Among 13 films with (11-20) faces that contain oxygen, which one reaches an electron affinity of 4.276 eV, within 0.090 eV? Candidates are calculated one by one with PBEsol in GPAW. Here is the band gap for each candidate, taken from earlier calculations:

| candidate | crystal structure | film | band gap (eV) |
|---|---|---|---|
| YAlO3(11-20) | R-3c | 7.9 Å | 4.000 |
| MgTiO3(11-20) | R-3 | 7.6 Å | 2.858 |
| Al2CO(11-20) | P-6m2 | 8.6 Å | 2.243 |
| AlInCO(11-20) | P3m1 | 3.4 Å | 0.459 |
| ZrZnO3(11-20) | R3c | 5.3 Å | 2.929 |
| YCuO2(11-20) | R-3m | 5.3 Å | 1.649 |
| Ti2SiO3(11-20) | – | 8 Å, Si at the surface | 0.338 |
| InCuO2(11-20) | P6_3/mmc | 8.3 Å | 0.278 |
| MgZnCdO3(11-20) | P3m1 | 8.3 Å | 1.199 |
| TiZnO3(11-20) | R-3 | 5.1 Å | 2.809 |
| LaMg2TaO6(11-20) | R-3 | 5.6 Å | 3.452 |
| SrCeO3(11-20) | P3m1 | 3.8 Å | 1.960 |
| NbCuO3(11-20) | R-3c | 10.3 Å | 0.906 |

The choice is guided by a trend seen in earlier results for films with (11-20) faces that contain oxygen: a larger band gap mostly goes with a smaller electron affinity.

I began with Ti2SiO3(11-20) and got an electron affinity of 3.843 eV. The value falls short, so the choice falls on InCuO2(11-20), which has a smaller band gap of 0.278 eV. It gives 4.338 eV. This crystal matches 4.276 eV within tolerance, which ends the search.